# Finding the share of Si replaced by Pb that gives HfNiSi (half-Heusler) a chosen density

Suppose we want the density of HfNiSi (half-Heusler) to be 9.4 g/cm³, within 0.2 g/cm³. At which share of Si replaced by Pb does this happen? We find out through calculations with PBEsol, run in Quantum ESPRESSO 7.5. Only 0, 25, 50, 75 and 100 % are available as settings for the runs, and any answer must be chosen from among them.

Our first calculation, at 75 %, yields 12.1 g/cm³.

So far the result is too high. With only one point we do not know which way the setting should move, so a second run at 100 % follows, giving 12.8 g/cm³.

The step went the wrong way. A run at 25 %, on the opposite side, gives 10.3 g/cm³.

The value moved toward the target without reaching it, so we take a further step to 0 %. The result is 9.3 g/cm³.

This is close enough to 9.4 g/cm³ to count as a match, so no further runs are needed. In total we made four runs.